Calculations with MACE-MPA-0 in MACE are used to find the thickness of a film with (100) faces at which InHO2 (Pmn2_1) has a surface energy of 1.149 J/m², within 0.002 J/m². Runs are available only at the following settings: 6.7, 10, 13.3 and 16.7 Å.

The search starts at 6.7 Å, where the result is 1.062 J/m².

With the first run at an end of the range and its value too low, only one direction is left to explore. The workflow continues with 13.3 Å: 1.149 J/m².

This is within the tolerance of the target, and the search ends after two runs.